### Adjusting pressure to reach a set transverse speed of sound for Sc (hcp)

This section looks for the pressure at which the transverse speed of sound of Sc (hcp) is 3.342 km/s, within 0.005 km/s. All runs use PBEsol in Quantum ESPRESSO 7.5. The accessible settings are limited to 0, 2, 4 and 6 GPa, and no intermediate values can be run.

The search starts at 0 GPa, which gives 3.304 km/s. Because the opening run used the extreme setting and fell short of the target, the remaining options all lie on one side of it. Next in line is 4 GPa, with a result of 3.375 km/s. A straight line through the last two runs reaches the target at about 2.1 GPa. The nearest available setting is 2 GPa, which gives 3.345 km/s. Here the result falls within the tolerance, which concludes the search.